### Identification of a crystal with a specified band gap among crystals that contain hafnium

It is asked which of 13 crystals that contain hafnium has a band gap of 3.1 eV, within 0.2 eV. The band gap is calculated with MS2 in VASP 6.6.1 for one candidate at a time. The geometries had been obtained in advance by relaxation with PBE.

The candidates are listed below together with their mean atomic mass, which is already known.

| candidate | mean atomic mass (u) |
|---|---|
| HfSi2SnO8 (I-4m2) | 40.1 |
| HfPd5 (F-43m) | 118.4 |
| SrHfTiPbO6 (I-4) | 61.7 |
| Hf6CoBi2 (P-62m) | 172.0 |
| Sr2HfTiO6 (I4/m) | 49.8 |
| Hf3Si3N8 (Pm) | 52.3 |
| HfTaN2 (P-6m2) | 96.9 |
| HfGaN2F (P-6m2) | 59.0 |
| Hf2TaNbC4 (I4/mmm) | 84.9 |
| BaSrHf2O6 (Imm2) | 67.8 |
| Hf2Ag (Cmmm) | 155.0 |
| HfO2 (P4_2/nmc) | 70.2 |
| ZrHfVN3 (P-3m1) | 60.4 |

Among crystals that contain hafnium, earlier results indicate that the band gap is mostly smaller where the mean atomic mass is higher. The candidates are selected with this in mind. A value of 0.0 eV results for Hf2TaNbC4, the first candidate. A crystal with a lower mean atomic mass is needed because the last value is too low. The choice falls on HfSi2SnO8 (mean atomic mass 40.1 u), which gives 3.1 eV. This crystal meets the target of 3.1 eV within the tolerance and is thus the one that was sought. The search required two runs.